Mean nearest-neighbour distance of GaAs (zinc blende) as a function of share of Ga replaced by In

The question is which share of Ga replaced by In brings the mean nearest-neighbour distance of GaAs (zinc blende) to 2.49 Å, within 0.01 Å. It is answered by PET-OMat-S calculations carried out with UPET. Runs are available at 0, 25, 50, 75 and 100 % and at no intermediate or further settings.

Starting at 50 %, the calculated value is 2.56 Å. The result is too high. A second run at 75 % is needed to see the direction of the change and gives 2.58 Å. Since the last step was in the wrong direction, 0 % on the other side is tried next. The result is 2.49 Å. The result is within the tolerance, which ends the search. In total, three runs were needed.